We searched for the biaxial strain in the (001) plane that brings the density of Li2CuS2 (P-4m2) to 2.788 g/cm³ within 0.008 g/cm³, using PET-OMAD-S in UPET 0.3.1. The possible settings are -3, -1.5, 0, +1.5 and +3 %, and no others.

Starting at 0 %, we obtain 2.851 g/cm³.

The value so far is too high. Since stretching a crystal usually lowers its density, the next setting is +1.5 %, which gives 2.812 g/cm³.

A straight line through the last two runs reaches the target near +2.4 %. The nearest available setting, +3 %, gives 2.772 g/cm³.

No setting meets the target. +1.5 % and +3 % are neighbouring settings whose results bracket 2.788 g/cm³, but neither is within tolerance. The closest is +3 %, with 2.772 g/cm³, and a straight line between the two reaches the target at about +2.4 %.